Choosing the thickness of a film with (010) faces at which LaAu (Cmcm) attains a required density of states near the Fermi level

For LaAu (Cmcm), which thickness of a film with (010) faces gives a density of states near the Fermi level of 0.957 states/eV per atom, within 0.020 states/eV per atom? We answer this with calculations in VASP 6.6.1, using r2SCAN. Calculations can be run only at the following settings: 5.7, 11.4, 17 and 22.7 Å.

The first run, at 5.7 Å, gives 1.160 states/eV per atom.

With the first setting already at the limit of the range and its result too high, every remaining candidate lies on one side. Next in line is 11.4 Å, with a result of 0.949 states/eV per atom. This is within the tolerance of the target, and the search is complete.